Films with (010) faces with a desired ionisation energy

The target is an ionisation energy of 4.862 eV within 0.090 eV. Candidates are 11 films with (010) faces, calculated successively with PBE in GPAW 26.7.0. Earlier calculations give the mean nearest-neighbour distance of each candidate:

```
candidate       crystal structure    film  mean nearest-neighbour distance (Å)
CsPbBr3(010)                 Pnma   4.7 Å                                 2.96
ZrTiPb2O6(010)               Amm2   8.0 Å                                 2.02
TiO2(010)                    Pnma   9.4 Å                                 1.83
ZrHfO4(010)                  Cmmm  10.4 Å                                 2.04
MgSn2O3(010)               P2_1/m   4.0 Å                                 2.08
SiGeN2O(010)                   Cm   6.0 Å                                 1.70
Ga2S3(010)                     Cc   6.6 Å                                 2.28
NbAlO4(010)                  Cmmm   6.6 Å                                 1.89
Al2In2BP5(010)                 Cm   7.7 Å                                 2.24
Ga2Te3(010)                    Cc  12.9 Å                                 2.61
Al3BP4(010)                    Cm   3.7 Å                                 2.11
```

The choice is guided by earlier results for films with (010) faces: those with a larger mean nearest-neighbour distance mostly have a lower ionisation energy. The calculation begins with ZrTiPb2O6(010) and yields 5.097 eV. Too high. A larger mean nearest-neighbour distance is needed, so Al3BP4(010) (mean nearest-neighbour distance 2.11 Å) is calculated, giving 5.748 eV. Contrary to the rule of thumb, Al3BP4(010) moved the result away from the target. The mean nearest-neighbour distance alone does not decide, and the search goes on. Since the value lies above the target, we turn to Ga2Te3(010), whose mean nearest-neighbour distance is larger at 2.61 Å. It gives 4.925 eV. This is the crystal sought, found after three runs.